## Volume per atom of LuMnHg2 (P4/mmm) as a function of biaxial strain in the (100) plane

For LuMnHg2 (P4/mmm), we searched for the biaxial strain in the (100) plane at which the volume per atom equals 21.369 Å³ to within 0.030 Å³, using MACE-MPA-0 as implemented in MACE 0.3.16. Only the settings -2, -1, 0, +1 and +2 % are accessible in these calculations.

At 0 %, the first calculation yields 21.208 Å³. Our value is too low. We know that stretching a crystal usually gives it more volume, so the next setting to try is +2 %, and it yields 21.568 Å³. Fitting a straight line to the last two points gives an estimate of about +0.9 %. The next run is at the nearest available setting, +1 %, and gives 21.372 Å³. The result falls within the tolerance, which completes the search after three runs.